## Finding the pressure that gives Li4MgGeO4 (C2/m) a chosen lattice parameter a

The question is which pressure brings the lattice parameter a of Li4MgGeO4 (C2/m) to 11.41 Å, within 0.01 Å. Calculations with PBEsol in SIESTA answer it. The set of possible settings is limited to 0, 2.5, 5 and 7.5 GPa.

First setting: 7.5 GPa. Result: 11.30 Å.

So far the result is too low. Since pressure usually shortens the lattice parameters, the next setting is 2.5 GPa. It gave 11.41 Å. This meets the target of 11.41 Å within the tolerance. The search stops after two runs.